### Finding the biaxial strain in the (0001) plane that gives SnS2 (CdI2 type) a chosen volume per atom

Our target is a volume per atom of 23.7 Å³ for SnS2 (CdI2 type), with a tolerance of 0.1 Å³. The setting we vary is the biaxial strain in the (0001) plane, and each run uses PBE+rVV10L in VASP. The workflow can run calculations only at -3, -2, -1 and 0 %.

We start at -2 % and obtain 23.1 Å³. So far the result is too low, and stretching a crystal usually gives it more volume. The search therefore moves to -1 %, on the side that corrects this, and obtains 23.4 Å³. Drawing a straight line through the last two results, we expect the target near 0.0 %. We run the closest available setting, 0 %, and get 23.6 Å³. This meets the target within the tolerance, and the search is complete after three runs.